The aim here is to find the biaxial strain in the (0001) plane at which NiCl2 (R-3m) has an effective hole mass of 1.209 mₑ, within 0.004 mₑ, using PBE+D3(BJ) calculations in GPAW. Runs are possible at -3, -2, -1 and 0 % and at no other setting.

A first calculation at 0 % returns 1.237 mₑ.

The first run used a setting at the end of the available range, and its result was too high. Only settings on one side therefore remain, and the next to try is -2 %, which gives 1.179 mₑ.

A straight line through the last two runs reaches the target at about -1.0 %. The nearest available setting is -1 %, which gives 1.207 mₑ.

As this falls within the tolerance, the search is complete after three runs.